Calculations with PBEsol in the unnamed plane-wave code are carried out at several values of the share of Zn replaced by Cd until the density of ZnTe (zinc blende) lies within 0.005 g/cm³ of 5.744 g/cm³. Only the settings 0, 25, 50, 75 and 100 % may be used for the runs.

The first calculation, at 50 %, yields 5.815 g/cm³. With the value too high and only one run available, the direction is unknown, and a second run at 75 % returns 5.832 g/cm³. The change moved away from the target, and 0 %, in the opposite direction, is tried next, giving 5.741 g/cm³. The result meets the target within the tolerance, and the search stops here, after three runs.